**Finding the strain along [1-100] under uniaxial stress that gives CaPbSb4O12 (P-31m) a chosen volume per atom**

The aim is to find the strain along [1-100] under uniaxial stress at which CaPbSb4O12 (P-31m) has a volume per atom of 14.05 Å³, to within 0.01 Å³. Each trial setting is calculated with PET-MAD-S 1.6 using UPET. Runs are available at -2, -1, 0, +1 and +2 % and at no other settings.

The first run, at +1 %, gives 14.17 Å³. The value obtained so far is too high. Since stretching a crystal usually gives it more volume, the next run uses -1 %, which gives 14.09 Å³. The linear estimate from the last two runs is about -2.0 %. The nearest setting we can use is -2 %, and it gives 14.05 Å³. With this result inside the tolerance, we stop after three runs.